Find the biaxial strain in its plane for which the film height of CdPbBr4 (single layer) is 3.340 Å, to within 0.004 Å. The film height comes from PBE calculations in CP2K 2026.2. The available settings are -0.5, 0, +0.5 and +1 %. There are no runs at any other setting.

Starting point: 0 %, which gives 3.310 Å. Too low, and one run alone gives no direction. At -0.5 % the result is 3.337 Å. That is within the tolerance, so the search stops here.